## A screen of crystals that contain gallium for a given mean nearest-neighbour distance

This record asks which of 15 crystals that contain gallium has a mean nearest-neighbour distance of 2.1029 Å, to within 0.0400 Å. The mean nearest-neighbour distance is calculated for one candidate at a time with LAK in VASP 6.6.1. For reference, the mean atomic mass of every candidate is given below.

| candidate | mean atomic mass (u) |
|---|---|
| AlGaIn2As4 (P3m1) | 78.25 |
| Al2GaB3N6 (P31m) | 20.01 |
| Ga5As4P (I-4m2) | 67.93 |
| Al2GaB3Sb6 (P3m1) | 73.89 |
| Zr2Ga (I4/mcm) | 84.06 |
| Ga2InB2N5 (I-4m2) | 34.59 |
| GaPt (P2_13) | 132.40 |
| GaInP2 (P3m1) | 61.62 |
| AlGaAsN (P3m1) | 46.41 |
| GaIn3N4 (P3m1) | 58.78 |
| TiGaNi2 (Heusler) | 58.74 |
| YGaN2 (P4/mmm) | 46.66 |
| GaInSb2 (P-4m2) | 107.02 |
| GaBSbP (P3m1) | 58.32 |
| YGa2 (P6/mmm) | 76.12 |

Earlier results for crystals that contain gallium show that those with a higher mean atomic mass mostly have a larger mean nearest-neighbour distance, and this guided the choice of candidates.

1. The search begins with GaPt, whose mean nearest-neighbour distance comes out at 2.6452 Å.
2. As the result exceeds the target, the next candidate has a lower mean atomic mass. Zr2Ga (84.06 u) yields 2.8642 Å.
3. The result for Zr2Ga moved away from the target, against the rule of thumb, so mean atomic mass does not decide the matter on its own. The search continues. To bring the value down, a candidate with a lower mean atomic mass is needed. Al2GaB3N6, whose mean atomic mass is 20.01 u, gives 1.6530 Å.
4. On a linear estimate the target corresponds to a mean atomic mass of about 43.80 u. Among those left, AlGaAsN lies closest with 46.41 u. Its result is 2.1088 Å.

As this is close enough to the target of 2.1029 Å, no further crystals were examined.